This section shows how the pressure needed for a mean nearest-neighbour distance of 2.499 Å in Ir2Si (P6_3/mmc) can be found by calculation. We accept a deviation of 0.002 Å and use r2SCAN in VASP 6.6.1. The calculations can be carried out only at the following settings: 0, 5, 10 and 20 GPa.

To begin with, we try 10 GPa, and the result is 2.487 Å.
The value so far is too low. We know that pressure usually brings the atoms closer together, so the next setting to try is 0 GPa. It gives 2.512 Å.
A linear estimate from the last two runs places the target near 5.2 GPa. The closest setting we can use is 5 GPa, and there the result is 2.499 Å.
This is within the tolerance of the target, so the search ends here after three runs.